This search looked for the biaxial strain in the (100) plane that brought the mean nearest-neighbour distance of Ti2AlCo2Ir (Amm2) to 2.5307 Å, with a tolerance of 0.0010 Å, using PBEsol in VASP 6.6.1. Runs were possible only at the following settings: -0.75, 0, +0.75 and +1.5 %.

The first run, at 0 %, gave 2.5217 Å. The current value was too low, and stretching a crystal usually moves its atoms apart. Accordingly, +1.5 % was chosen as the next setting. Its run gave 2.5336 Å. Since the target fell between the values at 0 % and +1.5 %, +0.75 % was chosen next. It gave 2.5273 Å. No setting satisfied the tolerance. The results for the neighbouring settings +0.75 % and +1.5 % enclosed the target of 2.5307 Å, and the closer one was for +1.5 %, at 2.5336 Å. A straight line through both results crossed the target at about +1.15 %.